## Selecting from crystals of space group R-3 by density

Which of 11 crystals of space group R-3 has a density of 4.783 g/cm³ within 0.100 g/cm³? The density is calculated with PBEsol in Quantum ESPRESSO 7.5, one candidate at a time. The mean atomic mass of each candidate is already known:

```
candidate  mean atomic mass (u)
ZrCdO3                    50.33
ZnSnO3                    46.42
MgTiB2O6                  18.98
LiPF6                     18.99
AlCoO3                    26.78
Ca3WO6                    40.01
SrLa2FeO6                 51.73
Li8PtO6                   23.11
Sr2ScBiO6                 52.52
CaLa2FeO6                 46.97
BaLa2FeO6                 56.70
```

Among crystals of space group R-3, a higher mean atomic mass has mostly gone with a higher density in earlier results. The choice is guided by this.

1. ZrCdO3 comes first and gives 6.352 g/cm³.
2. This is too high, so a crystal with a lower mean atomic mass follows: Ca3WO6 (40.01 u), which gives 4.850 g/cm³.

This is the crystal sought, and the search ends.